The task: among 14 lanthanum-doped crystals, find one with a change in volume per atom of 4.4 %, within 0.3 %. Each candidate is calculated in turn with r2SCAN in the unnamed code.

From earlier calculations, we already have the distance to the site's neighbours for each candidate:

```
candidate   crystal structure                                                               defect  mean distance to neighbours (Å)
BaCuSi2P3              P2_1/m                                           La-doped, cell of 42 atoms                             3.30
SrPt2Si                P6_222                                           La-doped, cell of 36 atoms                             3.52
Ba2AlOsO6               Fm-3m                                           La-doped, cell of 30 atoms                             2.72
YP                  rock salt                                           La-doped, cell of 32 atoms                             2.92
Sr2NiTeO6                I4/m                                           La-doped, cell of 50 atoms                             2.62
BaMoO3       cubic perovskite                                           La-doped, cell of 40 atoms                             2.78
KHg2                     Imma                                           La-doped, cell of 24 atoms                             3.76
ThTc2Si2               I4/mmm  La-doped, +1.6% biaxial strain in the (001) plane, cell of 25 atoms                             3.32
Ca5P8                    C2/m                                           La-doped, cell of 26 atoms                             3.07
CaCu2O3                  Pmmn                                           La-doped, cell of 48 atoms                             2.45
Sc2O3                    C2/m                                           La-doped, cell of 30 atoms                             2.38
BaSrHfTiO6              F-43m                                           La-doped, cell of 40 atoms                             2.78
YC2                    I4/mmm                                           La-doped, cell of 24 atoms                             2.73
MoN                    P6_3mc                                           La-doped, cell of 32 atoms                             2.40
```

Among lanthanum-doped crystals, a larger distance to the site's neighbours mostly goes with a smaller change in volume per atom. Earlier results show this. We use it to pick the next candidate. We start with La-doped CaCu2O3. The result is 1.6 %. Too low. We move to a smaller distance to the site's neighbours and pick La-doped Sc2O3 (2.38 Å). The result is 4.4 %. That is close enough to 4.4 %. The search ends after two runs.